The aim is to find which of 10 crystals that contain tin has a mean nearest-neighbour distance of 2.588 Å, within 0.030 Å. The mean nearest-neighbour distance is calculated for one candidate at a time with PBEsol in the unnamed code.

Known values of the mean atomic mass for all candidates are given in the table.

| candidate | structure | mean atomic mass (u) |
|---|---|---|
| Si5Ge3SnC3 | Pm | 42.75 |
| In7Au4Sn | P-43m | 142.53 |
| YZnSn | P6_3/mmc | 91.00 |
| CdSnTe2 | R-3m | 121.58 |
| SiSn2C | P2_1/m | 69.38 |
| CuPdSn8 | C222 | 111.96 |
| Si5Ge2Sn | R3m | 50.55 |
| HfSnPb2O6 | Pmm2 | 80.76 |
| InCu4Sn2Sb | I4/mmm | 91.02 |
| V3Fe3Sn2 | P-6m2 | 69.72 |

Previous results for crystals that contain tin show mean atomic mass and mean nearest-neighbour distance rising together in most cases, those with a higher mean atomic mass having a larger mean nearest-neighbour distance. This was used to direct the search.

Starting with Si5Ge3SnC3, the calculated value is 2.057 Å. To raise the result, a candidate with a higher mean atomic mass is selected: YZnSn (91.00 u), giving 2.815 Å. From the last two results, a linear estimate gives a mean atomic mass of roughly 76.55 u. The nearest remaining candidate, HfSnPb2O6, has 80.76 u and gives 2.128 Å. The search ended without a result. On the evidence of the computed values and the rule that guided the selection, the sought crystal would have a mean atomic mass between 80.76 u and 91.00 u, but none of the remaining untried candidates falls within that range. The closest value obtained was that of YZnSn, at 2.815 Å.